For SrEuAl8 (Cmmm) I look for the biaxial strain in the (001) plane at which the volume per atom comes to 21.34 Å³, within 0.05 Å³, using PBE calculations in VASP. For this question I work with the settings -4.5, -3, -1.5 and 0 % only, because those are the ones at which a run can be done.

Starting at 0 %, I find 21.75 Å³. I have a value that is too high. Because stretching a crystal usually gives it more volume, the next setting to try is −3 %, and it yields 21.02 Å³.

If the value changed linearly, the target would be reached at about −1.7 %. The closest available setting is −1.5 %. It gives 21.37 Å³. This is close enough to the target of 21.34 Å³, and the search ends after three runs.